Goal: a minimum direct gap of 3.61 eV ± 0.20 eV among 11 crystals that contain sodium. Candidates are calculated one by one (PBE, Quantum ESPRESSO). Known formation energies of the candidates, from earlier calculations:

\begin{tabular}{lrr}
\hline
candidate & structure & formation energy (eV/atom) \\
\hline
NaLi7O4 & R-3m & -1.496 \\
BaNaGaF6 & P312 & -3.117 \\
KNa7B4O10 & P1 & -2.058 \\
Na3AuO2 & R-3c & -1.006 \\
Na2LiGa3Se3S3 & P31m & -0.762 \\
RbNaBi2O4 & C2 & -1.315 \\
NaSbSeS & R3m & -0.640 \\
K2NaNb3S9 & P3m1 & -0.944 \\
Na2TaNbO6 & R-3 & -2.574 \\
KNaP2O6 & R3 & -1.868 \\
Na2Li2Se3S & P3m1 & -0.824 \\
\hline
\end{tabular}

The choice is guided by earlier results for crystals that contain sodium: a higher formation energy mostly means a smaller minimum direct gap.

For Na3AuO2, tried first, the minimum direct gap comes out at 2.33 eV. Below the target, so a lower formation energy is needed: NaLi7O4, at -1.496 eV/atom, gives 2.52 eV. Too low, hence KNa7B4O10, with formation energy -2.058 eV/atom, which is lower. It gives 3.71 eV. This crystal is therefore the answer, found after three runs.